Among 13 crystals that contain calcium, we look for a maximum zone-centre phonon frequency without LO shift of 571 cm⁻¹. Anything within 20 cm⁻¹ will do. The maximum zone-centre phonon frequency without LO shift comes from MACE-MPA-0 calculations in MACE 0.3.16, done for one candidate after another.

Each candidate's bulk modulus is known from earlier calculations. The table lists them.

```
candidate	bulk modulus (GPa)
CaHf2PbO6 (P4/mmm)	169.8
CaMoSnO6 (P312)	94.7
CaMnPBr (P4/mmm)	47.1
CaBe6CdS8 (P-42m)	71.3
SrCaZr2O6 (Cmmm)	148.5
CaLiZn2 (F-43m)	38.2
BaCa2Bi2 (Cmc2_1)	28.1
CaCdO2 (P4/mmm)	104.7
CaZn5CdCo5 (P3m1)	90.5
CaLaTa2O6 (Fm-3m)	203.6
BaCaRu2O6 (P4/mmm)	167.7
SrCaAl4Si4 (P2/m)	60.6
Ca2MgO3 (P-3m1)	114.8
```

For crystals that contain calcium, past results show a trend. When the bulk modulus is higher, the maximum zone-centre phonon frequency without LO shift is mostly higher as well. We let this guide the search.

First up: SrCaAl4Si4. We get a maximum zone-centre phonon frequency without LO shift of 331 cm⁻¹. Since the value is too low, a crystal with a higher bulk modulus is chosen next. This is CaCdO2, with 104.7 GPa, and it gives 582 cm⁻¹. This crystal meets the target, 571 cm⁻¹, and we stop after two runs.